# Search of crystals that contain carbon for a specified value of bulk modulus

From a set of 11 crystals that contain carbon, a crystal with a bulk modulus of 220 GPa is sought, with a tolerance of 7 GPa. The bulk modulus is computed for one candidate at a time using PBEsol in the unnamed code.

Earlier calculations provide the formation energy for every candidate, as summarised in the following table.

```
candidate  structure  formation energy (eV/atom)
ZrHfCN          P3m1                      -1.304
Si2SnC          P31m                       0.325
Si2Ge3C         P3m1                       0.399
VMoSi2C4        P3m1                       0.078
NbWSiC          P3m1                      -0.205
ZrVC2         P4/mmm                      -0.509
Hf6Al2CN        C2/m                      -0.828
HfTiAsC         P3m1                      -0.788
TiRuWC        P6_3mc                      -0.367
Ge2Pb3C         P3m1                       0.814
Ta2WCN2        P-6m2                      -0.757
```

Earlier results for crystals that contain carbon show that those with a higher formation energy mostly have a lower bulk modulus. This relation is used to guide the choice of candidates. The first calculation is carried out for NbWSiC and yields a bulk modulus of 253 GPa. Being above the target, this result points to a crystal with a higher formation energy. VMoSi2C4, whose formation energy is 0.078 eV/atom, gives 224 GPa. This crystal is therefore the one sought, and the search ends after two runs.